# The strain along [11-20] under uniaxial stress at which GaP (wurtzite) attains a prescribed volume per atom

This section determines, by calculation with PBE in CP2K, the strain along [11-20] under uniaxial stress that gives GaP (wurtzite) a volume per atom of 21.091 Å³ to within 0.009 Å³. At settings other than -0.5, 0, +0.5 and +1 %, no runs could be done.

At 0 %, the first calculation yields 21.026 Å³.

It is known that stretching a crystal usually gives it more volume. With the current value too low, the search therefore moves to +1 %, where the result is 21.149 Å³.

By a linear estimate based on the last two runs, the target lies at about +0.53 %. The next run is therefore at +0.5 %, with the result 21.088 Å³.

The result therefore agrees with the target of 21.091 Å³ within the tolerance, and no further run is needed.